A crystal with a set minimum optical phonon frequency among crystals of space group R3

Search over 15 crystals of space group R3. Target minimum optical phonon frequency: 102 cm⁻¹ within 6 cm⁻¹. Each candidate is a separate PBE calculation in the unnamed code.

Table of mean nearest-neighbour distances, one per candidate, from earlier calculations:

\begin{tabular}{lr}
\hline
candidate & mean nearest-neighbour distance (Å) \\
\hline
Ge3Sn3As8 & 2.546 \\
Ti2ZnGeO6 & 1.934 \\
Al3GaSe6 & 2.548 \\
AlGaIn2O6 & 1.983 \\
CdCuSn2O6 & 2.094 \\
Ga7Sn & 2.813 \\
ScAl2GaO6 & 1.927 \\
LuSc2AlO6 & 2.008 \\
Zr2FeCuO6 & 2.041 \\
K3SI & 3.179 \\
Zr6CN3 & 2.275 \\
ScAl3O6 & 1.900 \\
Zn2SiSnO6 & 1.883 \\
FeCuSn2O6 & 2.033 \\
ScAlIn2O6 & 2.008 \\
\hline
\end{tabular}

Known trend for crystals of space group R3: as mean nearest-neighbour distance rises, minimum optical phonon frequency mostly falls. The choice of candidates follows this.

Candidate 1 is AlGaIn2O6. The calculated minimum optical phonon frequency is 131 cm⁻¹.

The value is too high, so the search moves to a larger mean nearest-neighbour distance. CdCuSn2O6 has 2.094 Å, and its result is 103 cm⁻¹.

This is the crystal that was looked for. The search ends here.